Selecting from crystals of three elements by bulk modulus

Which of 12 crystals of three elements has a bulk modulus of 123 GPa, within 7 GPa? We calculate the bulk modulus one candidate at a time with PBEsol in VASP.

The table below lists the volume per atom for each candidate, taken from earlier calculations.

```json
[
  {"candidate": "Ca4As2O", "structure": "I4/mmm", "volume per atom (Å³)": 22.2},
  {"candidate": "CuAgS", "structure": "Cmcm", "volume per atom (Å³)": 17.6},
  {"candidate": "Zn4SeS3", "structure": "P3m1", "volume per atom (Å³)": 20.0},
  {"candidate": "TaCo6W", "structure": "P4/mmm", "volume per atom (Å³)": 11.4},
  {"candidate": "Zn3CdSe4", "structure": "P-4m2", "volume per atom (Å³)": 23.8},
  {"candidate": "CsLi3Br4", "structure": "Pm-3m", "volume per atom (Å³)": 31.1},
  {"candidate": "NbSiBi", "structure": "P4/nmm", "volume per atom (Å³)": 19.1},
  {"candidate": "YbAl2Sb2", "structure": "P-3m1", "volume per atom (Å³)": 24.9},
  {"candidate": "Ga2CoIr", "structure": "P4/mmm", "volume per atom (Å³)": 12.8},
  {"candidate": "CaZn3O4", "structure": "I-42m", "volume per atom (Å³)": 13.0},
  {"candidate": "CdHg4Te5", "structure": "I-4m2", "volume per atom (Å³)": 34.6},
  {"candidate": "ZnBe3Se4", "structure": "P-43m", "volume per atom (Å³)": 18.2}
]
```

We let earlier results guide the choice: for crystals of three elements, the bulk modulus is mostly lower where the volume per atom is larger.

CsLi3Br4 comes first. Its bulk modulus is 19 GPa. The value lies below the target, so the next candidate has a smaller volume per atom: Zn4SeS3 at 20.0 Å³, giving 76 GPa. We need a smaller volume per atom and take ZnBe3Se4, with 18.2 Å³. It returns 76 GPa. Too low, so we turn to a smaller volume per atom and pick Ga2CoIr (12.8 Å³). The result is 217 GPa. Fitting a straight line to the last two results places the target at a volume per atom of about 16.4 Å³. CuAgS, at 17.6 Å³, is the closest of those left, and its result is 52 GPa. A straight line through the last two results places the target at a volume per atom of about 15.5 Å³. Among the remaining candidates, CaZn3O4 comes nearest, with 13.0 Å³, and gives 125 GPa. With this the target 123 GPa is reached, and this crystal is our answer. The search uses six runs.